**A screen of crystals of space group I4/mmm for a target mean nearest-neighbour distance**

The question is which of 17 crystals of space group I4/mmm has a mean nearest-neighbour distance of 1.83 Å, within 0.06 Å. The mean nearest-neighbour distance is calculated for one candidate at a time with PBE+D4 in CP2K. The candidates and their known mean atomic masses are listed below.

```
candidate      mean atomic mass (u)
Sr2ZnN2                       53.73
CdAg2                        109.38
NaAgO                         48.95
K5Ba2Sb3                      83.54
Na5In3O4                      43.62
Ca4Sb2O                       59.98
Rb4SrMgZn2F12                 40.63
CdHg2                        171.20
CsAgO                         85.59
KAgO                          54.32
Bi2TeO2                      115.51
ZnHg3                        166.79
Sr2CuBr2O2                    61.51
Al4Cu                         34.29
CaO2                          24.03
K5Sr2Sb3                      73.60
Al4Ag                         43.16
```

For crystals of space group I4/mmm, the mean atomic mass and the mean nearest-neighbour distance tend to rise together. A higher mean atomic mass usually means a larger mean nearest-neighbour distance. The search uses this pattern. For Ca4Sb2O, the first candidate, the mean nearest-neighbour distance is 2.68 Å. This is above the target. The next candidate should have a lower mean atomic mass. The choice is CaO2 (24.03 u), which gives 1.83 Å. With this result the search is complete after two runs. This crystal is the answer.